We calculate the volume per atom of Na4B2O5 (C2/c) with PBE in VASP 6.6.1 at several values of the biaxial strain in the (100) plane until it equals 11.943 Å³ within 0.020 Å³. Runs are possible only at -1, 0, +1 and +2 %.

Start at 0 %, which gives 11.812 Å³.

The value is too low. Since stretching a crystal usually gives it more volume, the next setting is +1 %, which gives 11.957 Å³. This matches 11.943 Å³ within the tolerance. The search ends after two runs.